### The band gap across crystals that contain magnesium: finding a match to a target

Which of 11 crystals that contain magnesium has a band gap of 5.284 eV, to within 0.200 eV? We calculate the band gap with PBE in SIESTA 5.4.2, one candidate at a time. Structural relaxation was carried out earlier with PBEsol and not repeated for these calculations. The table below gives the known mean atomic mass of each candidate.

| candidate | structure | mean atomic mass (u) |
|---|---|---|
| Mg2HfTiO6 | Fm-3m | 37.10 |
| Mg2HfB6 | R-3m | 32.44 |
| MgZnCdO3 | P3m1 | 41.68 |
| Mg3BiSb | C2/m | 80.73 |
| Mg5In2 | C2/m | 50.17 |
| MgAl2O4 | spinel | 20.32 |
| Mg2SiSnAs4 | I-4 | 61.89 |
| CaMgSi2O6 | R-3 | 21.65 |
| Rb2MgZnH6 | Fm-3m | 26.67 |
| Mg3Ru2 | P4_132 | 55.01 |
| Mg3Zn2O5 | R-3m | 28.37 |

Among crystals that contain magnesium, a higher mean atomic mass has mostly gone together with a smaller band gap in earlier results, and we use this to choose.

The search begins with Mg3BiSb, which gives 0.000 eV.

To bring the value up, we pick Mg2HfB6, whose mean atomic mass of 32.44 u is lower. This yields 0.000 eV.

The result lies below the target. We therefore move to MgAl2O4, with a lower mean atomic mass of 20.32 u, and obtain 5.323 eV.

The result for MgAl2O4, 5.323 eV, lies within the tolerance, so we stop here.